Which of 11 crystals that contain tellurium has an effective electron mass of 0.282 mₑ, within 0.010 mₑ? We answer this by calculating candidates one by one with PBE in SIESTA 5.4.2.

Earlier calculations provide the minimum direct gap of each candidate, and we list these values here.

| candidate | minimum direct gap (eV) |
|---|---|
| KInTe2 (I4/mcm) | 1.074 |
| Ba2GeTe3 (P-3m1) | 0.626 |
| NaInTe2 (I4/mcm) | 0.643 |
| MgZn5Pb2Te8 (P3m1) | 1.293 |
| Mg2Hg3Te4Se (Imm2) | 0.486 |
| RbInTe2 (I4/mcm) | 1.241 |
| Zn3GeTeSe2S (Pm) | 1.367 |
| Mg5TeSeS3 (R3m) | 1.236 |
| ZnBe3Hg2Te6 (P3m1) | 0.697 |
| LiInTe2 (I4/mcm) | 0.469 |
| Cd4HgTe5 (Imm2) | 0.348 |

The choice is guided by a trend seen in earlier results for crystals that contain tellurium: a larger minimum direct gap mostly comes with a larger effective electron mass. Starting with Mg2Hg3Te4Se, we obtain 0.056 mₑ. That falls short, so a crystal with a larger minimum direct gap is next. For KInTe2, with a minimum direct gap of 1.074 eV, we find 0.277 mₑ. This is the crystal that was sought, so the search ends here.